Screening of crystals that contain mercury for density of states near the Fermi level

Which of 8 crystals that contain mercury has a density of states near the Fermi level of 0.413 states/eV per atom, within 0.010 states/eV per atom? The density of states near the Fermi level is calculated for one candidate at a time with r2SCAN+SOC in the unnamed code.

Earlier calculations provide the mean nearest-neighbour distance for every candidate, as shown below.

| candidate | mean nearest-neighbour distance (Å) |
|---|---|
| Li2HgBi (F-43m) | 3.0965 |
| Cd3HgO4 (Pm-3m) | 2.3727 |
| Na2MgHg (P6_3/mmc) | 3.0243 |
| InHg (R-3m) | 3.0194 |
| AlCu5Hg2 (I4/mmm) | 2.5670 |
| HgGeTeS (P4/mmm) | 2.8542 |
| CdHgTeS (P4/mmm) | 2.8721 |
| HgPbTeS (P4/mmm) | 2.9363 |

Earlier results for crystals that contain mercury show that those with a larger mean nearest-neighbour distance mostly have a higher density of states near the Fermi level, which guides the choice of candidates. Starting with CdHgTeS, the result is 0.212 states/eV per atom. Since the value is too low, Na2MgHg follows, with its larger mean nearest-neighbour distance of 3.0243 Å. The result is 0.460 states/eV per atom. A straight line through the last two results puts the target at a mean nearest-neighbour distance of about 2.9955 Å. Of those left, InHg comes nearest (3.0194 Å) and gives 0.418 states/eV per atom. It is thus the crystal sought, found after three runs.